## The density of crystals with the cubic perovskite structure and the choice of a suitable crystal

From 12 crystals with the cubic perovskite structure, a crystal is to be identified whose density is 6.7 g/cm³, within 0.1 g/cm³. The density is obtained one candidate at a time from LDA calculations in SIESTA. For each candidate, the already known mean atomic mass is listed below.

\begin{tabular}{lr}
\hline
candidate & mean atomic mass (u) \\
\hline
RbMgF3 & 33 \\
SrZrO3 & 45 \\
LiTaO3 & 47 \\
TiBiO3 & 61 \\
PbZrO3 & 69 \\
BaZrO3 & 55 \\
KNbSe3 & 74 \\
CdTiO3 & 42 \\
BaSiO3 & 43 \\
BaTiO3 & 47 \\
SrNbO3 & 46 \\
HfPbO3 & 87 \\
\hline
\end{tabular}

Among crystals with the cubic perovskite structure, a higher mean atomic mass has in earlier results mostly gone with a higher density, and the search is guided accordingly. Starting with TiBiO3, the calculated density is 8.5 g/cm³. Since the value is too high, a candidate with a lower mean atomic mass is chosen, namely BaSiO3 (43 u). The calculation gives 6.7 g/cm³. At 6.7 g/cm³, the result for BaSiO3 meets the target of 6.7 g/cm³, and the search is complete after two runs.